Among 11 indium-doped crystals, one with a change in volume per atom of 0.492 %, within 0.100 %, is to be found. Candidates are calculated one by one with PBEsol in VASP. From earlier calculations we already know the distance to the site's neighbours of every candidate. These values are collected in the following table.

```
candidate  crystal structure                                                                defect  mean distance to neighbours (Å)
Al5BN6                    R3                                            In-doped, cell of 48 atoms                           2.1167
TiNbAlC                P-6m2  In-doped, +0.5% biaxial strain in the (0001) plane, cell of 32 atoms                           2.9827
AlGaB2N4                  Cm                                            In-doped, cell of 32 atoms                           2.0142
YGa3N4                  P3m1                                            In-doped, cell of 32 atoms                           2.1463
Co3O4                  Fd-3m                                            In-doped, cell of 28 atoms                           2.1224
ScAuSi                 P-6m2                                            In-doped, cell of 24 atoms                           2.6132
ZrNbO4                 P-4m2   In-doped, −2.4% biaxial strain in the (001) plane, cell of 24 atoms                           2.2868
TiN                rock salt                                            In-doped, cell of 32 atoms                           2.1881
K2Hg2BiSb              P-6m2                                            In-doped, cell of 24 atoms                           2.8389
MgZnO2                  P3m1                                            In-doped, cell of 32 atoms                           2.0989
CaSi2                   R-3m                                            In-doped, cell of 24 atoms                           2.5283
```

We can be guided by a trend seen before in indium-doped crystals: those with a larger distance to the site's neighbours mostly have a smaller change in volume per atom. Our first choice is In-doped ScAuSi, which gives 1.610 %. The result is above the target. The next candidate should have a larger distance to the site's neighbours, so we take In-doped TiNbAlC (2.9827 Å) and obtain 0.550 %. Since this crystal meets the target, the search is finished after two runs.